Question: which strain along [010] under uniaxial stress gives CeSi (Pnma) a density of states near the Fermi level of 2.91 states/eV per atom, to within 0.01 states/eV per atom? Runs with VASP at the PBE level settle it. No setting other than -3, -2, -1 and 0 % can be run.

First result: 2.75 states/eV per atom, at -3 %. Since the first run was already at an end of the range and came out too low, all remaining settings lie on one side. -1 % is next and gives 2.85 states/eV per atom. A linear estimate from the last two runs puts the target at about +0.2 %, so we run the closest setting, 0 %, and get 2.90 states/eV per atom. That matches 2.91 states/eV per atom within tolerance, so the search stops here, after three runs.